**Searching among sheets that contain tin for a prescribed electron affinity**

The task is to find one of 10 sheets that contain tin whose electron affinity is 5.86 eV, within 0.10 eV. The electron affinity is obtained from calculations with r2SCAN+rVV10 in the unnamed code, made for a single candidate at a time.

The table below gives the band gap of every candidate, taken from earlier calculations.

<table>
<tr><th>candidate</th><th>form</th><th>band gap (eV)</th></tr>
<tr><td>ZrSnS4</td><td>3 layers</td><td>0.501</td></tr>
<tr><td>Zr3SnS8</td><td>3 layers</td><td>0.286</td></tr>
<tr><td>GeSnBi4Te8</td><td>single layer</td><td>0.868</td></tr>
<tr><td>ZnSn2O3</td><td>single layer</td><td>2.395</td></tr>
<tr><td>Sn3Se3S</td><td>single layer</td><td>0.436</td></tr>
<tr><td>SnS</td><td>2 layers</td><td>1.257</td></tr>
<tr><td>Pt2Sn3S10</td><td>2 layers</td><td>1.736</td></tr>
<tr><td>GeSnI2Br2</td><td>single layer</td><td>1.883</td></tr>
<tr><td>TiSnS4</td><td>single layer</td><td>0.374</td></tr>
<tr><td>SnTe</td><td>2 layers</td><td>0.621</td></tr>
</table>

Earlier results for sheets that contain tin show that those with a larger band gap mostly have a smaller electron affinity. This guides the choice among the candidates. We begin with TiSnS4, for which the calculation gives 6.35 eV. As the last result is too high, we move to SnTe, whose band gap is larger at 0.621 eV, and obtain 3.56 eV. The last two results, read as a straight line, place the target at a band gap of about 0.417 eV. This points to Sn3Se3S, the nearest of the remaining candidates at 0.436 eV, which gives 4.61 eV. With the value of 6.35 eV for TiSnS4 as the nearest result, the search has reached its end. What has been computed so far, read together with the rule that shaped the search, requires a band gap between 0.374 eV and 0.436 eV. Among the candidates still untried, none has a band gap in that range.